The question is which of 11 crystals of space group Cc has a minimum direct gap of 6.4 eV, within 0.2 eV. I calculated candidates one at a time using r2SCAN in GPAW 26.7.0.

The formation energy of each candidate is already known from earlier calculations, and I list it in the table below.

| candidate | formation energy (eV/atom) |
|---|---|
| SiGeSnS6 | -0.51 |
| Si5GeP8 | -0.01 |
| GaIn2Sb3 | -0.23 |
| SiGeSnSe6 | -0.36 |
| SiGeO4 | -2.29 |
| SiGeSnO6 | -2.13 |
| AlAgSeS | -0.83 |
| SiO2 | -2.93 |
| SiGeSnTe6 | -0.03 |
| SiGeN2O | -1.20 |
| ZnSiAsP | -0.34 |

For crystals of space group Cc, earlier results point to a pattern: a higher formation energy usually comes with a smaller minimum direct gap. That is what I went by here.

First candidate: SiGeSnS6, with 2.3 eV. That is too low, so next is a crystal with a lower formation energy: SiGeO4, with -2.29 eV/atom. It gives 5.4 eV. The linear estimate from the last two points gives a formation energy of about -2.86 eV/atom. Of the remaining crystals, SiO2 comes closest at -2.93 eV/atom, with 6.4 eV. That matches the target of 6.4 eV within the tolerance, so this crystal is the one, found after three runs.